## Screening films with (10-10) faces for a chosen surface energy

Let's find a crystal among 10 films with (10-10) faces whose surface energy is 1.680 J/m², within 0.040 J/m². We run UPET 0.3.1 with PET-OMat-S on one candidate at a time.

Here is the mean nearest-neighbour distance for each candidate, known from earlier calculations:

```
candidate,crystal structure,film,mean nearest-neighbour distance (Å)
ScHfSi(10-10),P6_3/mmc,16.1 Å,2.779
ZnNiSn2(10-10),P-3m1,10.8 Å,2.561
Li3Sc2AlAs3I3(10-10),P31m,6.0 Å,2.615
CoPd(10-10),R-3m,3.8 Å,2.462
ThInNi(10-10),P-62m,6.3 Å,2.778
NbS(10-10),NiAs type,11.3 Å,2.481
NiMoP2(10-10),P6_3/mmc,11.6 Å,2.315
PtSn(10-10),NiAs type,14.3 Å,2.742
HfTa2C3(10-10),P-3m1,8.3 Å,2.096
CoAg(10-10),R-3m,3.9 Å,2.495
```

For films with (10-10) faces, earlier results suggest that a larger mean nearest-neighbour distance mostly goes with a lower surface energy. That tells us which candidate to try.

Starting with Li3Sc2AlAs3I3(10-10), the surface energy is 0.460 J/m². With the value below the target, NiMoP2(10-10) is tried next for its smaller mean nearest-neighbour distance of 2.315 Å. The result is 1.450 J/m². As the result falls short of the target, HfTa2C3(10-10), with a smaller mean nearest-neighbour distance of 2.096 Å, is calculated next and gives 3.453 J/m². One thing to write down before we move on: this search finished without a hit. The rule we searched by and the numbers so far both point to a mean nearest-neighbour distance between 2.096 Å and 2.315 Å, yet none of the candidates left untried has one in that range. Of everything we ran, NiMoP2(10-10) came closest, at 1.450 J/m².